A target minimum direct gap among crystals of four elements

Using SCAN in VASP, we calculate the minimum direct gap of 9 crystals of four elements one at a time until one comes to 3.4 eV, within 0.1 eV.

The following table summarises what earlier calculations tell us about the mean nearest-neighbour distance of each candidate.

```
candidate   structure  mean nearest-neighbour distance (Å)
YbMg2BiSb        P3m1                               2.9451
BaCaZr2O6      P4/mmm                               2.2343
GaIn4AsP4        Imm2                               2.5116
TiSnPb2O6      P4/mmm                               2.1319
CaHfPb2O6        P4mm                               2.1404
La2ScAlO6         R-3                               2.0268
Ti2InFe4As       R-3m                               2.4278
MgHgTeSe         Pmm2                               2.6608
Zr2HfTiO8        C222                               2.0078
```

For crystals of four elements, earlier results suggest that the minimum direct gap is mostly smaller where the mean nearest-neighbour distance is larger. We let this guide the search. The first candidate is TiSnPb2O6, and its minimum direct gap comes out as 2.2 eV. The value is too low. Zr2HfTiO8 has a smaller mean nearest-neighbour distance, namely 2.0078 Å, so it comes next, giving 3.4 eV. This crystal meets the target of 3.4 eV within the tolerance, which ends the search after two runs.